Calculations with PBE in the unnamed code are used to find the pressure at which the density of Co2Si (Pnma) equals 7.87 g/cm³ within 0.03 g/cm³. The available settings are 0, 1.8, 4.2, 9 and 18 GPa. No other setting can be run.

The search begins at 0 GPa, with a result of 7.60 g/cm³. It is known that pressure raises the density. Because the current value is too low, the next run used 1.8 GPa and obtained 7.66 g/cm³. A straight line through the last two runs reaches the target at about 8.1 GPa. The nearest available setting, 9 GPa, gives 7.89 g/cm³. Since the result is within the tolerance, the search ends.